We have 10 crystals of space group Amm2 to choose from. We want one with a maximum zone-centre phonon frequency without LO shift of 574 cm⁻¹, give or take 20 cm⁻¹. Each candidate is calculated in turn with PET-OMAD-S in UPET 0.3.1. First, the mean nearest-neighbour distance of every candidate. Earlier calculations give these values:

| candidate | mean nearest-neighbour distance (Å) |
|---|---|
| Ca2CdSb | 3.0878 |
| Al4As3P | 2.4158 |
| KNbO3 | 2.0766 |
| Ta2Nb3C5 | 2.2511 |
| TiNbAl4 | 2.7183 |
| Zn7HgTe2Se6 | 2.4742 |
| Sr2Zr2P3Cl3 | 2.6342 |
| Nb3B2C | 1.9631 |
| Ta5NbC3N3 | 2.1018 |
| Zr2GaSb | 2.7348 |

To choose, we use what earlier results show for crystals of space group Amm2. Those with a larger mean nearest-neighbour distance mostly have a lower maximum zone-centre phonon frequency without LO shift.

We begin with Ta5NbC3N3 and get 771 cm⁻¹. That is too high. So next we pick a crystal with a larger mean nearest-neighbour distance: Al4As3P, at 2.4158 Å. It gives 396 cm⁻¹. Draw a straight line through the last two results. It reaches the target near a mean nearest-neighbour distance of 2.2668 Å. The closest remaining candidate is Ta2Nb3C5 (2.2511 Å), and it gives 555 cm⁻¹. It meets the target within the tolerance. We have found our crystal.